The lattice parameter c of CaMg2As2 (P-3m1) should come to 6.89 Å, within 0.01 Å. I searched for the pressure that does this, using LDA in CP2K 2026.2. Keep in mind that the settings are limited to 0, 1, 2, 3 and 4 GPa.

The starting point was 0 GPa, which gave 6.98 Å. So far the value is too high. Since pressure usually shortens the lattice parameters, the next setting should be 1 GPa. It gives 6.93 Å.

A straight line through the two latest results hits the target near 1.8 GPa. The nearest setting is 2 GPa, and there the result was 6.89 Å. This lies within the tolerance of the target. The search took three runs.

For reference, this is the full list of runs in the order they were done.

<table>
<tr><th>pressure (GPa)</th><th>c (Å)</th></tr>
<tr><td>0</td><td>6.98</td></tr>
<tr><td>1</td><td>6.93</td></tr>
<tr><td>2</td><td>6.89</td></tr>
</table>